### Finding the biaxial strain in the (100) plane that gives WMo (Cmmm) its target mean nearest-neighbour distance

Goal: find the biaxial strain in the (100) plane at which the mean nearest-neighbour distance of WMo (Cmmm) reaches 2.743 Å, within 0.002 Å. We run PBEsol calculations in GPAW 26.7.0. We can run the calculations only at 0, +0.8, +1.6 and +2.4 %.

The run at +1.6 % gives 2.739 Å.
We know that stretching a crystal usually moves its atoms apart. With the value too low, the next setting is +2.4 %, and it returns 2.749 Å.
The available settings offer no match. +1.6 % and +2.4 % are neighbours whose results enclose 2.743 Å, and both miss it by more than the tolerance. The nearest is +1.6 %, which gives 2.739 Å, and a straight line between the results crosses the target near +1.92 %.